Calculations with PBE+D3(BJ) in PySCF 2.15.1 are performed on one candidate at a time to find which of 8 crystals that contain sulfur has an effective electron mass of 0.369 mₑ, within 0.010 mₑ.

The minimum direct gap of each candidate, known from earlier calculations, is listed in the following table.

<table>
<tr><th>candidate</th><th>minimum direct gap (eV)</th></tr>
<tr><td>Ga4In4Se7S (P3m1)</td><td>0.440</td></tr>
<tr><td>Sn4Se3S5 (P3m1)</td><td>1.008</td></tr>
<tr><td>In6Se5S (Cm)</td><td>0.332</td></tr>
<tr><td>GeS2 (P4_2/nmc)</td><td>1.218</td></tr>
<tr><td>SnS2 (CdI2 type)</td><td>1.563</td></tr>
<tr><td>BiSb3S6 (R3m)</td><td>0.305</td></tr>
<tr><td>Bi3SbS6 (R-3m)</td><td>0.370</td></tr>
<tr><td>Sn4Se5S3 (Pm)</td><td>0.782</td></tr>
</table>

In earlier results for crystals that contain sulfur, crystals with a larger minimum direct gap were mostly found to have a larger effective electron mass, and this was taken into account in choosing the next candidate. The first crystal examined is In6Se5S, and its effective electron mass is 0.071 mₑ. This result is too low, so a crystal with a larger minimum direct gap is taken next: GeS2, with a minimum direct gap of 1.218 eV. It gives 0.214 mₑ. To raise the result, a crystal with a larger minimum direct gap is selected: SnS2 (1.563 eV). Its calculation yields 0.373 mₑ. This crystal meets the target within the tolerance and is thus the one being looked for.